Screening crystals of space group C2/m for a specified effective hole mass

Among 9 crystals of space group C2/m, an effective hole mass of 1.97 mₑ (tolerance 0.08 mₑ) is sought. Each candidate is calculated in turn with r2SCAN using VASP.

Previously calculated band gap for each candidate:

```
candidate   band gap (eV)
Sr2SiCN4              1.8
YAlGa6N8              0.6
AlB5O                 0.9
YSc2AlInN5            1.5
LaAlAu2O4             1.6
LiAgBi2I8             1.2
HfTiO4                3.7
Y2AlCu3O6             2.6
Si3GeO8               4.8
```

Earlier results for crystals of space group C2/m show that those with a larger band gap mostly have a larger effective hole mass. This guides the choice.

The first candidate is AlB5O, with a calculated effective hole mass of 0.36 mₑ. This is too low, so the next candidate has a larger band gap: Y2AlCu3O6, with 2.6 eV. It gives 2.54 mₑ. From the last two points, a linear estimate points to a band gap of roughly 2.2 eV. Sr2SiCN4, with 1.8 eV, is the nearest candidate left. Its result is 1.32 mₑ. The search stops here with no match. For the band gap, the results so far and the search rule give a range of 1.8 eV to 2.6 eV, which contains no untried candidate. In total, three runs were made, and the closest was Y2AlCu3O6 with 2.54 mₑ.